Aim of these runs: find the share of Ge replaced by Si at which the formation energy of AlGaGeO5 (Pc) comes to -2.5920 eV/atom within 0.0200 eV/atom. Method: r2SCAN, program: the unnamed code. My calculations are restricted to 0, 25, 50, 75 and 100 %, so the answer has to come from those runs.

At 100 % the first run gives -2.8093 eV/atom.

Result of the first run too low, and that run used the extreme setting at its end of the range. So I can only move one way. 50 % gives -2.5804 eV/atom.

That is inside the tolerance, and I need no further runs.

Interpolated between the runs, the value would be exactly -2.5920 eV/atom at roughly 52.5 %.